The task: among 11 crystals of space group C2/m, find one with a volume per atom of 31.2 Å³, within 0.6 Å³. Each candidate is calculated in turn with rev-vdW-DF2 in VASP 6.6.1.

The mean atomic mass of each candidate is already known:

| candidate | mean atomic mass (u) |
|---|---|
| NbSbSe4 | 88.4 |
| TeSe2 | 95.2 |
| ZrHfS4 | 66.3 |
| VMnS3 | 40.4 |
| NiPSe3 | 65.3 |
| Ge2Pb2Se3S3 | 89.3 |
| CuI2 | 105.8 |
| Nb2Mo3 | 94.7 |
| GeSn3Se8 | 88.4 |
| PtMoS4 | 69.9 |
| MnH4S2Cl2 | 21.6 |

We can use a trend here. Earlier results for crystals of space group C2/m show that the volume per atom is mostly larger where the mean atomic mass is higher. This points to the next candidate.

First up: NbSbSe4, with a volume per atom of 25.8 Å³. Too low. We move to a higher mean atomic mass and pick CuI2 (105.8 u). The result is 30.8 Å³. This is within the tolerance. It is the crystal we were looking for.